### Finding the pressure at which Cu2HgSiSe4 (I-4) reaches a target lattice parameter c

At what pressure is the lattice parameter c of Cu2HgSiSe4 (I-4) 11.28 Å, to within 0.03 Å? We find out with PBE+D3 calculations in SIESTA 5.4.2. Runs are possible only at 0, 1, 2 and 4 GPa.

The first try uses 1 GPa and yields 11.38 Å.

The current result is too high. It is known that pressure usually shortens the lattice parameters. This points to 2 GPa, which gives 11.35 Å.

A straight line through the last two results puts the target at roughly 4.3 GPa. At 4 GPa, the nearest setting available, the value is 11.22 Å.

No setting reaches 11.28 Å within the tolerance. 2 GPa and 4 GPa are neighbours, and their results bracket the target, but neither lies within the tolerance. The closest is 4 GPa, with 11.22 Å. A straight line between the two results reaches 11.28 Å at about 3.1 GPa.